The aim is to find the share of Co replaced by Mn at which ZnCo3F8 (P2/m) attains a band gap of 4.4 eV, to within 0.1 eV. Calculations with HSEsol in VASP provide the answer. The crystal structures rest on a relaxation with PBE, carried out before the present calculations. We restrict the runs to 0, 33.3, 66.7 and 100 %, and no intermediate settings are computed.

The search starts at 100 %, where the result is 3.6 eV. Because the opening run already sits at the end of the range and falls short of the target, the search can only continue in one direction. The next run uses 33.3 % and yields 4.2 eV. The linear estimate from the last two runs points to about 11 %. We run the nearest available setting, 0 %, and obtain 4.4 eV. This is within the tolerance of the target value, so the search ends.